## Search for a target density among crystals of three elements

Which of 10 crystals of three elements has a density of 9.915 g/cm³, within 0.200 g/cm³? To answer this, the density is computed with MACE-MPA-0, using MACE, for one candidate at a time.

Each candidate's mean atomic mass is known beforehand and appears in the following table.

```
candidate  structure  mean atomic mass (u)
FeRu2Si      Heusler                  71.5
Ca6GaN5     P6_3/mcm                  31.7
Zr3Hf4Mn        Pmm2                 130.3
Ga2AsP         F-43m                  61.3
La2Ti2O7      Cmc2_1                  44.1
ScZnAu6           Cm                 161.5
B4AsN3         P-43m                  20.0
TiAl4W          Amm2                  56.6
NbCrMo          P3m1                  80.3
FeNi3Si2       P-3m1                  48.0
```

Among crystals of three elements, a higher mean atomic mass has mostly gone with a higher density in earlier results, and the search makes use of this.

Starting with Ca6GaN5, the search obtains a density of 3.004 g/cm³. The value falls short of the target. The next choice is Zr3Hf4Mn, which has a higher mean atomic mass of 130.3 u, and the calculation gives 9.989 g/cm³. This is close enough to the target of 9.915 g/cm³, and the search among the crystals ends here.